# Selecting among crystals that contain platinum by Grüneisen parameter

Calculations with r2SCAN in VASP are used to search 12 crystals that contain platinum for one with a Grüneisen parameter of 1.419, within 0.040. Only one candidate is calculated at a time. The bulk modulus of each candidate is known from earlier calculations and is listed in the table below.

| candidate | bulk modulus (GPa) |
|---|---|
| Co3PtSi4 (R3) | 236.52 |
| ZrPtSi (Pnma) | 196.58 |
| PdPtSi (half-Heusler) | 203.45 |
| PtSi2 (fluorite) | 169.00 |
| NbPt (Pmma) | 247.85 |
| TaPt (Pmma) | 265.04 |
| VPt (Pmma) | 260.95 |
| PtSnO4 (P2/m) | 209.24 |
| NiPt3Si8 (Pm-3m) | 159.77 |
| PtRhSi (half-Heusler) | 232.92 |
| TaPt (P4/mmm) | 267.62 |
| K2PtCl4 (P4/mmm) | 15.64 |

Among crystals that contain platinum, a higher bulk modulus has mostly been found to go with a larger Grüneisen parameter. The choice of candidates is guided accordingly. For TaPt (P4/mmm), taken first, the Grüneisen parameter comes out as 2.345. A value above the target calls for a crystal with a lower bulk modulus. The choice falls on NiPt3Si8 (159.77 GPa), which yields 1.858. Since the result exceeds the target, the next candidate should have a lower bulk modulus. K2PtCl4 is chosen (15.64 GPa), and 1.328 is obtained. On the basis of the results obtained and the rule used to guide the search, the required crystal is expected to have a bulk modulus between 15.64 GPa and 159.77 GPa. None of the candidates not yet calculated falls within this interval. The closest value found is that of K2PtCl4, 1.328, and the search is therefore ended after three runs.